Determination of the share of In replaced by Ga that gives In4SbAs2P (Pmm2) the required volume per atom

The aim is to find the share of In replaced by Ga at which the volume per atom of In4SbAs2P (Pmm2) reaches 26.08 Å³, within 0.30 Å³. This is determined by calculations with PBEsol in VASP 6.6.1. Runs can be carried out at 0, 25, 50, 75 and 100 % only.

At 100 %, the starting point, the calculation returns 23.32 Å³.

With the first run placed at the limit of the range and its value below the target, the choice of direction is fixed. The workflow proceeds to 75 %, for which the result is 24.70 Å³.

From the last two points, a linear estimate puts the target at roughly 50 %. Using 50 %, the nearest available setting, the calculation gives 26.09 Å³.

This value agrees with the target of 26.08 Å³ within the tolerance, so no further run is required.

For reference, all runs described above are summarised below in chronological order.

| share replaced (%) | volume per atom (Å³) |
|---|---|
| 100 | 23.32 |
| 75 | 24.70 |
| 50 | 26.09 |